## Target density of AlN (rock salt) via control of share of N replaced by P

The question is at which share of N replaced by P the density of AlN (rock salt) equals 3.351 g/cm³, to within 0.060 g/cm³. It is answered by r2SCAN calculations carried out in VASP 6.6.1. Runs are available only at the following settings: 0, 25, 50, 75 and 100 %.

The initial calculation at 75 % yields 3.131 g/cm³. The value is too low, and the direction of change is not yet known. A second run at 100 % gives 3.008 g/cm³. From a linear estimate the target lies at about 30 %. At 25 %, the nearest available setting, the value is 3.634 g/cm³. A straight line through the last two runs reaches the target at about 59 %. The nearest available setting is 50 %, which gives 3.321 g/cm³. The result agrees with the target of 3.351 g/cm³ within the tolerance. The search is complete after four runs.